Which pressure brings the mean nearest-neighbour distance of HfC (zinc blende) to 2.1547 Å within 0.0020 Å? Runs with rev-vdW-DF2 in CP2K answer this. Calculations exist for 0, 4, 8 and 12 GPa and for no other settings.

The first run, at 0 GPa, gives 2.1719 Å.

Because pressure usually brings the atoms closer together, a result that is too high calls for a move toward 8 GPa. That run gives 2.1389 Å.

A straight line through the last two points gives about 4.2 GPa. The nearest available setting is 4 GPa. It yields 2.1547 Å.

The result meets the tolerance. We stop here.